### Screening crystals of space group P-62m for a target minimum direct gap

We look among 9 crystals of space group P-62m for one with a minimum direct gap of 2.19 eV, within 0.03 eV. The candidates are calculated one after the other with HSE06, using VASP 6.6.1. The crystal structures had been relaxed beforehand with another method, PBEsol.

The mean atomic mass is already known for every candidate and is listed in the table below.

```
candidate  mean atomic mass (u)
Lu3Te3N                     132
K5AgSe3                      60
K5AgS3                       44
K5LiSe3                      49
K5CuSe3                      55
K5AgTe3                      76
SrP                          59
BaLiP                        58
K5NaSe3                      51
```

Among crystals of space group P-62m, a higher mean atomic mass has mostly gone together with a smaller minimum direct gap in earlier results, and this is used to choose among the candidates. We start with K5AgTe3. Its minimum direct gap is 1.95 eV. That is too low, so the next candidate is a crystal with a lower mean atomic mass: SrP, whose mean atomic mass is 59 u. It gives 1.85 eV. Contrary to the rule of thumb, SrP takes us further from the target. Clearly mean atomic mass is not the only factor, and we continue. Since the value falls short of the target, the next candidate should have a lower mean atomic mass. This is K5AgS3, at 44 u, which yields 2.18 eV. That matches the target, 2.19 eV, and the search ends here.